We wish to determine the strain along [0001] under uniaxial stress for which Si11Ge3 (R3m) has a volume per atom of 20.493 Å³, allowing a tolerance of 0.010 Å³. Each trial is a calculation with PBEsol, carried out in Quantum ESPRESSO. The search is restricted to the settings at which runs can be performed, namely -1, -0.5, 0, +0.5 and +1 %.

Starting at 0 %, we obtain 20.556 Å³. Because stretching a crystal usually gives it more volume, a result that is too high tells us on which side of the current setting to look. The next run uses -0.5 % and yields 20.488 Å³. This value is close enough to 20.493 Å³, and the search is complete after two runs.